## Screening films that contain aluminium by electron affinity

We look for an electron affinity of 3.5 eV, to within 0.1 eV, among 10 films that contain aluminium, calculating the candidates one by one with WC in SIESTA 5.4.2. The calculations start from structures that had already been relaxed with r2SCAN.

The table below gives the band gap for each candidate, as obtained in earlier calculations.

| candidate | crystal structure | film | band gap (eV) |
|---|---|---|---|
| YAlO3(11-20) | R-3c | 7.9 Å | 4.057 |
| Al3GaIn2As3P3(010) | Cm | 6.1 Å | 0.555 |
| AlInO3(11-20) | R3c | 7.7 Å | 1.789 |
| Al3AsPN(11-20) | P3m1 | 7.3 Å | 1.316 |
| GaAlN2(11-20) | P3m1 | 7.9 Å | 2.170 |
| AlIn2SbAs2(100) | Imm2 | 6.4 Å | 0.311 |
| AlGaInAs3(010) | Imm2 | 6.2 Å | 0.299 |
| Al3GaO6(11-20) | R-3 | 9.8 Å | 3.408 |
| AlGa2As3(11-20) | P3m1 | 6.0 Å | 0.318 |
| Al2GaSb3(11-20) | P3m1 | 8.7 Å | 0.750 |

Previous results for films that contain aluminium point to a simple trend, in which those with a larger band gap mostly have a smaller electron affinity. The choice of candidates follows this trend.

The first candidate is AlGaInAs3(010), and its electron affinity comes out as 4.7 eV.

The result is above the target, so we pick a crystal with a larger band gap. GaAlN2(11-20), at 2.170 eV, gives 3.5 eV.

So this is the crystal in question, and no further candidates need to be checked.